For NiO2 (P-3m1), the biaxial strain in the (0001) plane that gives a band gap of 1.30 eV, within 0.01 eV, is sought here with r2SCAN in GPAW. Structures used here come from an earlier relaxation with PBE+D3(BJ). Calculations can be carried out only at the following settings: -1, -0.5, 0, +0.5 and +1 %.

At 0 %, the first run gives 1.24 eV. This is too low, and one run does not show which way to go, so a second run is made at +0.5 %. It gives 1.21 eV.

The last two runs, joined by a straight line, put the target near -1.00 %. -1 % is the closest available setting and gives 1.30 eV. This is within the tolerance of the target, and the search ends.